Finding the share of Ti replaced by Nb at which Ti3Al5Co4 (Pm) reaches a target lattice parameter a

This section seeks the share of Ti replaced by Nb that brings the lattice parameter a of Ti3Al5Co4 (Pm) to 5.419 Å, within 0.002 Å. The calculations are done with SevenNet-0 in SevenNet. Only the settings 0, 33.3, 66.7 and 100 % were available for the runs.

A first run is made at 0 % and gives 5.360 Å.

Because the opening run already used the outermost setting and came out too low, the search could move in one direction only. The next run used 33.3 %, with the result 5.414 Å.

Moving on in the same direction, the next run is at 66.7 % and gives 5.420 Å.

Since this result is close enough to the target of 5.419 Å, the search ends.

An interpolation between the runs puts exactly 5.419 Å at about 61.1 %.

Gathered here, in order of execution, are all the runs discussed in the preceding paragraphs.

```
share replaced (%)	a (Å)
0	5.360
33.3	5.414
66.7	5.420
```